**TiSn3Te4S4 (C2/m): setting the density of states near the Fermi level through the choice of share of Te replaced by Se**

I searched for the share of Te replaced by Se that gives TiSn3Te4S4 (C2/m) a density of states near the Fermi level of 0.32 states/eV per atom, accepting a deviation of 0.01 states/eV per atom. All runs used TPSS with VASP. The geometries used here come from an earlier relaxation with r2SCAN. Please keep in mind that only 0, 25, 50 and 75 % can be computed. Intermediate settings are not accessible.

At 75 %, the calculation gives 0.27 states/eV per atom. Since the starting point was an extreme setting and the result was too low, the search can only move in one direction. The next candidate is 50 %, and it yields 0.32 states/eV per atom. This agrees with 0.32 states/eV per atom within the tolerance, so no further runs are needed.